This part of the report searches for the share of Sn replaced by Pb that gives SnTe (rock salt) a transverse speed of sound of 1.835 km/s, within 0.020 km/s, based on calculations with r2SCAN+rVV10 in the unnamed code. Only the settings 0, 25, 50, 75 and 100 % were available for the runs.

The search begins at 25 %, where the result is 2.103 km/s.
As the value so far is too high and one run gives no direction, a second calculation at 0 % was carried out, with the result 2.222 km/s.
A linear estimate from the last two runs puts the target near 81 %, so I chose the nearest available setting, 75 %, where the result is 1.908 km/s.
According to a straight line through the last two points, the target lies at about 92 %. The nearest setting that can be used is 100 %, which gives 1.831 km/s.
As this falls within the allowed deviation from 1.835 km/s, the search stopped here, having taken four runs in total.